Question: at which biaxial strain in the (0001) plane does MgCdTeS (P3m1) reach a density of 4.31 g/cm³, to within 0.01 g/cm³? The answer comes from PBE+SOC calculations run in VASP. Runs exist for -3.6, -2.4, -1.2 and 0 % and for no other settings.

At 0 %, the first result is 4.12 g/cm³. The value so far is too low. Since stretching a crystal usually lowers its density, the next setting to try is -2.4 %, which gives 4.24 g/cm³. Going by a straight line through the last two runs, the target should be at about -3.8 %. Running at the nearest setting, -3.6 %, gives 4.31 g/cm³. This lands within the tolerance around the target of 4.31 g/cm³, so no further runs are needed.